My question here is simple: what strain along [010] under uniaxial stress brings the minimum direct gap of TiWO5 (Pmn2_1) to 1.677 eV, give or take 0.040 eV? To find out, I ran PBE calculations in the unnamed code. Only the following settings could be computed: -2, -1, 0, +1 and +2 %.

The first calculation, at 0 %, comes out at 1.872 eV. The result is too high, and I do not yet know which way to turn. At -1 %, I get 1.683 eV. That is close enough to the target of 1.677 eV, so the search ends after two runs.